Search for a target shear modulus among crystals of three elements

Among 10 crystals of three elements, a crystal with a shear modulus of 40.88 GPa, within 5.00 GPa, was sought by calculating the shear modulus of one candidate after another with PET-OMat-S in UPET 0.3.1.

The table below lists the candidates together with their mean nearest-neighbour distance, taken from earlier calculations.

| candidate | structure | mean nearest-neighbour distance (Å) |
|---|---|---|
| Si6SnC7 | I-4m2 | 1.921 |
| In4SbAs3 | Pc | 2.700 |
| AgAuPt | C2/c | 2.833 |
| Cu2AuSn | P4/mmm | 2.795 |
| Zr5CN4 | R-3m | 2.299 |
| ZrHfN | Pm | 2.245 |
| TaFe6Si6 | P6/mmm | 2.395 |
| NbWSi2 | Immm | 2.544 |
| SiGe4Sn3 | P-43m | 2.555 |
| Al10NiW | P312 | 2.739 |

The choice was guided by earlier results for crystals of three elements, in which a larger mean nearest-neighbour distance usually accompanied a lower shear modulus.

The first candidate is NbWSi2, whose shear modulus comes out as 67.61 GPa.

Since the value exceeds the target, the next candidate is In4SbAs3, whose mean nearest-neighbour distance is larger at 2.700 Å. Its result is 23.09 GPa.

Drawing a straight line through the last two points suggests a mean nearest-neighbour distance of roughly 2.638 Å, and SiGe4Sn3, at 2.555 Å, is the closest candidate left. Its value is 30.34 GPa.

The search ended without a match. Taken together, the results and the rule that guided the search place the sought crystal at a mean nearest-neighbour distance between 2.544 Å and 2.555 Å, yet none of the remaining candidates falls within that interval. The closest value obtained was that of SiGe4Sn3, at 30.34 GPa.